This section searches 12 crystals that contain iron for one whose Fermi velocity is 3.30 ×10⁵ m/s, within 0.10 ×10⁵ m/s. Each candidate is calculated separately with revPBE in GPAW 26.7.0. The crystal structures were relaxed beforehand with PBEsol, a different method from the one used for these values.

The table below lists each candidate together with its mean atomic mass, which is already known.

```
candidate    structure  mean atomic mass (u)
FeCoNiPd          Pmmm                 69.97
FeO           P4_2/mmc                 35.92
FeSi       zinc blende                 41.97
Fe2CoNi         P4/mmm                 57.33
FePd3           P4/mmm                 93.78
FeSi         CsCl type                 41.97
FeSi         rock salt                 41.97
Fe3Si            Fm-3m                 48.91
FePd            P4/mmm                 81.13
FePd         CsCl type                 81.13
FeCoNiPt          Pmmm                 92.14
FeW3              R-3m                151.84
```

The choice was guided by a trend found in earlier results for crystals that contain iron: where the mean atomic mass is higher, the Fermi velocity is mostly higher as well. The search begins with Fe3Si, which gives 2.30 ×10⁵ m/s. The result lies below the target, so FePd (P4/mmm), whose mean atomic mass is higher at 81.13 u, is calculated next. It yields 4.84 ×10⁵ m/s. A linear estimate from the last two results places the target near a mean atomic mass of 61.60 u. The closest remaining candidate is Fe2CoNi (57.33 u), which gives 2.47 ×10⁵ m/s. The straight line through the two latest results indicates a mean atomic mass of about 65.67 u. Among those left, FeCoNiPd, at 69.97 u, is nearest. It yields 3.42 ×10⁵ m/s. Within the set of candidates, the search produced no match. According to the results and the rule governing the search, a mean atomic mass between 57.33 u and 69.97 u would be required. No untried candidate has a value in this interval. The result closest to it was 3.42 ×10⁵ m/s, for FeCoNiPd.